Selecting from crystals that contain lead a crystal with a chosen minimum direct gap

Among 13 crystals that contain lead, we look for one whose minimum direct gap is 2.4 eV, to within 0.1 eV. Each candidate is calculated in turn with AM05, using SIESTA. For every candidate the mean atomic mass is already known, and the table below lists it.

```
candidate          structure  mean atomic mass (u)
PbZrO3      cubic perovskite                 69.28
HfSnPb2O6               I4mm                 80.76
Rb2CdPbBr6            P4/mmm                 97.00
CdPb2Se2S               Immm                119.47
TlPbI3                  Cmcm                158.46
TiPbSeO2                P4mm                 73.21
Pb3Te2Se               P-3m1                159.30
Pb2TeSe                  R3m                155.24
Mg3PbSe2S2              Cmmm                 62.77
BaTi2PbO6               Amm2                 53.63
Pb5Te4S               I4/mmm                157.85
NbPb2BiO6               Amm2                 81.23
Pb2SeS                  Pmm2                131.36
```

Among crystals that contain lead, a higher mean atomic mass has mostly gone together with a smaller minimum direct gap in earlier results, and the search makes use of this.

Starting with Pb3Te2Se, we find a minimum direct gap of 0.7 eV. Since the value is too low, the next candidate is PbZrO3, with a lower mean atomic mass of 69.28 u. Its result is 2.4 eV. This crystal is therefore the one we were looking for.